Which of these 12 crystals that contain phosphorus has a band gap of 1.508 eV, within 0.060 eV? We find out by calculating one candidate after another with r2SCAN in GPAW 26.7.0. The crystal structures were relaxed beforehand with PBE, a different method from the one used here. The table lists the known mean atomic mass of each candidate.

| candidate | structure | mean atomic mass (u) |
|---|---|---|
| Al8Sb3As3P2 | P3m1 | 54.2 |
| Ga2BiP | R3m | 94.8 |
| TaNbAs3P | Cm | 88.3 |
| TaNbP2 | C2 | 84.0 |
| LiP5 | Pna2_1 | 27.0 |
| Al2GaIn2As4P | Cm | 68.4 |
| Pd8PI | P-4 | 100.9 |
| Al4Sb2AsP | Fmm2 | 57.2 |
| AlGa4P5 | I-4 | 46.1 |
| CrWP4 | Cm | 60.0 |
| AlGa2B3P6 | Cm | 32.1 |
| NaLiNbPS6 | R3 | 34.6 |

Earlier results for crystals that contain phosphorus show that those with a higher mean atomic mass mostly have a smaller band gap. That guides the choice here.

Starting with TaNbAs3P, we get a band gap of 0.000 eV.

Since that is too low, we pick a crystal with a lower mean atomic mass, namely AlGa2B3P6 at 32.1 u. It gives 0.768 eV.

Too low. So next a crystal with a lower mean atomic mass: LiP5, whose mean atomic mass is 27.0 u. It gives 1.508 eV.

That settles it. This crystal is the one looked for.